Which share of Ga replaced by Al brings the lattice parameter a of Ga2O3 (C2/m) to 11.816 Å? We accept results within 0.020 Å. Each run is done with UPET at the PET-MAD-S 1.6 level. Runs can be done at 0, 25, 50, 75 and 100 % and nowhere else. Any answer has to come from one of these settings.

The search begins at 50 %, with a result of 12.083 Å.
This is too high. One run does not show which way to go, so we try 0 % next. It gives 12.242 Å.
That step moved away from the target. Going the other way, we try 75 %. This gives 11.944 Å.
Not far enough yet. Continuing in the same direction, we try 100 %. This gives 11.806 Å.
This matches 11.816 Å within the tolerance. No further runs are needed.
For exactly 11.816 Å, interpolation gives a setting of about 98.2 %.